Among 12 crystals that contain nitrogen, a crystal with a maximum zone-centre phonon frequency without LO shift of 837.89 cm⁻¹ (tolerance 30.00 cm⁻¹) is sought. Candidates are calculated one after the other with LDA using CP2K.

Values of the mean nearest-neighbour distance are available for all candidates from earlier calculations. They are set out in the following table.

\begin{tabular}{lrr}
\hline
candidate & structure & mean nearest-neighbour distance (Å) \\
\hline
GaBN2 & R3m & 1.6405 \\
B4PN3 & P-6m2 & 1.5593 \\
InAlN2 & R3m & 1.9367 \\
GaN & wurtzite & 1.9373 \\
Ti2N & I4\_1/amd & 2.0148 \\
YSc2N3 & Immm & 2.2361 \\
Ge3N4 & I-43d & 1.8246 \\
Ga3P2N & P3m1 & 2.1419 \\
AlB2N3 & P6\_3/mcm & 1.5059 \\
AlBN2 & R3m & 1.6299 \\
In3AsPN & P3m1 & 2.3617 \\
AlIn3Sb3N & R3m & 2.3121 \\
\hline
\end{tabular}

Among crystals that contain nitrogen, those with a larger mean nearest-neighbour distance have mostly been found to have a lower maximum zone-centre phonon frequency without LO shift. The choice is guided accordingly.

The first candidate is GaBN2, and its maximum zone-centre phonon frequency without LO shift comes out as 1087.79 cm⁻¹.

As the value lies above the target, Ge3N4 is selected, having a larger mean nearest-neighbour distance of 1.8246 Å. It gives 853.78 cm⁻¹.

The crystal looked for is thus identified, its result matching the target of 837.89 cm⁻¹.